# Finding the pressure that gives TiCoGe (P-62m) a target Sommerfeld coefficient

The task is to find the pressure at which the Sommerfeld coefficient of TiCoGe (P-62m) reaches 2.781 mJ/(K²·mol of atoms), within 0.008 mJ/(K²·mol of atoms). Each run is a PBEsol+DMFT calculation in w2dynamics. These calculations start from structures relaxed with another method, r2SCAN. The calculations assume a paramagnet at 600 K. Only the settings 0, 2.5, 5 and 10 GPa are supported for runs.

The search starts at 0 GPa, where the result is 2.841 mJ/(K²·mol of atoms). With the first run at an end of the range and its value too high, only one direction is left to explore. The workflow continues with 2.5 GPa: 2.783 mJ/(K²·mol of atoms). This is within the tolerance of the target, and the search ends after two runs.